### Searching crystals of space group P4/mmm for a target maximum zone-centre phonon frequency without LO shift

Here 13 crystals of space group P4/mmm are searched for a maximum zone-centre phonon frequency without LO shift of 216 cm⁻¹, within 20 cm⁻¹, with one candidate at a time calculated by PBE in the unnamed plane-wave code. For each candidate, earlier calculations give the mean nearest-neighbour distance shown in the table.

| candidate | mean nearest-neighbour distance (Å) |
|---|---|
| Mg6Zn2GaN | 2.43 |
| KNb2AlO6 | 2.18 |
| BaSnTeO2 | 2.55 |
| AlCu | 2.61 |
| Ca2TiSnO6 | 2.11 |
| EuPd2As2 | 2.72 |
| La2AlFeO6 | 2.06 |
| Ti2MnCo | 2.56 |
| CoRuSi4 | 2.34 |
| La2YAl3O9 | 2.04 |
| Zr3TiN4 | 2.21 |
| LaTi2AuO6 | 2.11 |
| Ta3NbO8 | 2.12 |

Since earlier results for crystals of space group P4/mmm show a larger mean nearest-neighbour distance mostly going with a lower maximum zone-centre phonon frequency without LO shift, the candidates are chosen accordingly.

1. To begin with, LaTi2AuO6 is calculated and yields 686 cm⁻¹.
2. Next, because the value is too high, comes AlCu, whose mean nearest-neighbour distance of 2.61 Å is larger. Its result is 249 cm⁻¹.
3. Taking a straight line through the last two results, a mean nearest-neighbour distance of about 2.65 Å should meet the target. This makes EuPd2As2, at 2.72 Å, the next choice, and it gives 205 cm⁻¹.

The crystal thus meets the target within the tolerance, and the search ended.